Finding the strain along [100] under uniaxial stress at which Sr2RuSnO6 (I4/m) reaches a target uniaxial stress

For Sr2RuSnO6 (I4/m), we look for the strain along [100] under uniaxial stress that gives a uniaxial stress of 1.55 GPa within 0.40 GPa. Each run is a calculation with PBE in VASP. Each run must use one of the following settings: -2.4, -1.2, +1.2 and +2.4 %.

Starting at −1.2 %, the value comes out as −1.89 GPa. The value obtained so far is too low. Since more stretching needs more tensile stress, the next run uses +2.4 %, which gives 3.65 GPa. A linear estimate from the last two runs places the target near +1.0 %. We therefore run at +1.2 %, the closest setting available, and obtain 1.83 GPa. This result lies within the tolerance of the target, and the search ends here.

All of the runs discussed so far are collected in the following table, in the order of execution.

| strain (%) | uniaxial stress (GPa) |
|---|---|
| −1.2 | −1.89 |
| 2.4 | 3.65 |
| 1.2 | 1.83 |